### Locating the strain along [001] under uniaxial stress at which Ba2ZrSnO6 (P4/mmm) attains a target mean nearest-neighbour distance

We determine the strain along [001] under uniaxial stress at which the mean nearest-neighbour distance of Ba2ZrSnO6 (P4/mmm) reaches 2.2157 Å within 0.0010 Å, using rigid-ion Morse calculations in LAMMPS. Calculations are available only at the following settings: -3, -2, -1 and 0 %.

The first run, at 0 %, gives 2.2415 Å.

The current value is too high. Since stretching a crystal usually moves its atoms apart, the next run uses −2 % and gives 2.2250 Å.

Taking the last two results as linear gives about −3.1 % for the target. The nearest available setting is −3 %, with 2.2159 Å.

This lies within the tolerance, and the search ends.